This part of the report searches for the strain along [110] under uniaxial stress that gives Mo (bcc) a transverse strain of 0.26 %, within 0.03 %, based on calculations with PET-OMat-S in UPET. Only the settings -1, -0.5, +0.5 and +1 % were available for the runs.

Starting at +0.5 %, the calculation returns -0.16 %. Physics gives a clear hint here: a crystal that is stretched in one direction usually shrinks across it. With the value too low, the next setting to try was -1 %, and it produced 0.32 %.

The target lies between the results at -1 % and +0.5 %, so the next run was made at -0.5 %, between the two, and it gives 0.16 %. Neither -1 % nor -0.5 % meets the tolerance, although the target of 0.26 % lies between their results and the two settings are neighbours. The closest result is 0.32 %, from -1 %. Drawing a straight line between both results gives about -0.81 % for the target.

To give a complete picture, the runs are set out below in the same order in which they were made.

| strain (%) | transverse strain (%) |
|---|---|
| 0.5 | -0.16 |
| -1 | 0.32 |
| -0.5 | 0.16 |